Finding the strain along [0001] under uniaxial stress that gives Si3Ge5 (R3m) a chosen volume per atom

Suppose we need the volume per atom of Si3Ge5 (R3m) to be 21.772 Å³, within 0.020 Å³. We find the strain along [0001] under uniaxial stress that achieves this by calculating with Tersoff in LAMMPS 22 Jul 2025 at one setting after another. Runs were not possible at arbitrary settings. We could use 0, +0.75, +1.5 and +2.25 % and no others.

At 0 %, the starting point, the calculation yields 21.601 Å³. The result so far is too low. Since stretching a crystal usually gives it more volume, the next setting should lie on the side that corrects this, so we ran +0.75 %, which gave 21.704 Å³.

Assuming the result changes linearly through the last two runs, the target lies at about +1.25 %. Using the nearest possible setting, +1.5 %, we obtain 21.811 Å³. No available setting gives a result within the tolerance. The neighbouring settings +0.75 % and +1.5 % bracket the target of 21.772 Å³, yet both miss it. Of the two, +1.5 % comes closest, at 21.811 Å³. Interpolating linearly between them, we would expect the target near +1.23 %.